For CdS (wurtzite), we are looking for the isotropic strain that gives a pressure of 7 GPa within 1 GPa. Each run is a PBEsol calculation in the unnamed code. We can carry out the calculations at -3, -1.8, -1.2 and -0.6 %, and at no other settings.

We started at -1.8 % and got 4 GPa.

Our current value is too low, and compressing the lattice raises the pressure. That tells us which side to search, so the next setting was -3 %, giving 7 GPa. We are now within the tolerance of the target, so no further runs are needed. In total the search took two runs.